**A target density of states near the Fermi level among crystals that contain indium**

The question is which of 8 crystals that contain indium has a density of states near the Fermi level of 0.23 states/eV per atom. A tolerance of 0.01 states/eV per atom is allowed. Each candidate is calculated one at a time with PBE+D3 in Quantum ESPRESSO. The crystal structures were relaxed beforehand with PBE+D3(BJ).

Below, each candidate appears with its known mean atomic mass.

| candidate | structure | mean atomic mass (u) |
|---|---|---|
| In3SbTe6 | R3m | 123.18 |
| InTlTe3 | R3m | 140.40 |
| In2BiF | P4/nmm | 114.40 |
| InHgSeS | P-6m2 | 106.61 |
| In2TeSeS | R3m | 93.65 |
| InCuNF | R3m | 52.84 |
| InAuNF | R3m | 86.20 |
| In2Te3 | P-3m1 | 122.49 |

The choice rests on earlier results for crystals that contain indium. There, a higher mean atomic mass mostly comes with a higher density of states near the Fermi level.

1. The first calculation is for In2TeSeS. It yields 0.26 states/eV per atom.
2. The value is too high. We choose InAuNF, whose mean atomic mass is lower, at 86.20 u. It returns 0.33 states/eV per atom.
3. InAuNF did not behave as expected. Its value moved away from the target. The mean atomic mass alone does not decide the result. We continue. To bring the value down, the next candidate is InCuNF, with a lower mean atomic mass, namely 52.84 u. Its result is 0.23 states/eV per atom.

That is the crystal we wanted. The search took three runs.